Which biaxial strain in the (001) plane gives ScAlGa2N4 (P-42m) the wanted mean nearest-neighbour distance

For ScAlGa2N4 (P-42m), the biaxial strain in the (001) plane that gives a mean nearest-neighbour distance of 1.9460 Å, within 0.0005 Å, is sought here with PET-OMAD-S in UPET. The accessible settings are limited to -1, -0.5, 0, +0.5 and +1 %, and no intermediate values can be run.

At -0.5 %, the first run gives 1.9402 Å. So far the result is too low, and stretching a crystal usually moves its atoms apart. This points to +0.5 % as the next setting, which yields 1.9449 Å. Right direction, but not far enough yet. At +1 %, further along, the result is 1.9472 Å. The search ends without a match. Settings +0.5 % and +1 % are neighbours, and their results bracket the target of 1.9460 Å, yet both fall outside the tolerance. Of the two, +0.5 % comes closest at 1.9449 Å. Linear interpolation places the target at about +0.74 %.